Using PBE+D3(BJ) in GPAW 26.7.0, runs on Ga3InSe4 (P3m1) are made at several values of biaxial strain in the (0001) plane until the density comes to 5.062 g/cm³, within 0.010 g/cm³. It should be recorded that runs were possible at -2, -1, 0, +1 and +2 % and at no other settings.

At 0 %, the result was 5.189 g/cm³. Given that stretching a crystal usually lowers its density, a value that is too high indicates on which side the next setting should lie. Accordingly, +2 % was chosen and gave 5.057 g/cm³. The target is thus met within the tolerance, and the search concludes.